Search over the isotropic strain for WSi2 (I4/mmm), target shortest interatomic distance 2.558 Å, tolerance 0.004 Å. Method PBEsol, program unnamed. Available settings for the runs: -2.5, -2, -1.5, -1, -0.5, 0, +0.5, +1, +1.5, +2, +2.5 and +3 %. No other values can be run.

At 0 % the first run gives 2.588 Å. The value is too high. Stretching the lattice lengthens the bonds, so the search moves to -1 %, which gives 2.569 Å.

From a linear estimate through the last two points, the target lies at about -1.58 %. The nearest setting available is -1.5 %, which gives 2.560 Å. That meets the target 2.558 Å within tolerance. Search stopped after three runs.